Finding the strain along [001] under uniaxial stress that gives ZrHf3O8 (I-42m) the wanted mean nearest-neighbour distance

I ran MACE-MPA-0 in MACE to find the strain along [001] under uniaxial stress at which ZrHf3O8 (I-42m) reaches a mean nearest-neighbour distance of 2.0704 Å. The tolerance was 0.0009 Å. At the moment the only settings I can compute are -2, -1, 0, +1 and +2 %.

Starting at 0 %, I got 2.0608 Å. The result falls short of the target. One run can't tell me which way to move, so I tried +2 % as well. It came out at 2.0523 Å.

A linear estimate through the last two runs points to about -2.3 %. -2 % is the nearest setting available, and it gives 2.0707 Å. That is within the tolerance, so the search stops here.